Determination of the biaxial strain in the (0001) plane at which ZnSiN2 (R-3m) attains a specified mean nearest-neighbour distance

Which biaxial strain in the (0001) plane gives ZnSiN2 (R-3m) a mean nearest-neighbour distance of 1.978 Å, to a tolerance of 0.002 Å? Runs with PBE in ABINIT 10.8.3 settle the question. Results can be obtained at -3, -2, -1 and 0 % and at no other setting.

The search begins at 0 %, which gives 2.001 Å. The value so far is too high. Since stretching a crystal usually moves its atoms apart, the next setting is −2 %, which gives 1.979 Å. The result meets the target within the tolerance, and the search stops here, after two runs.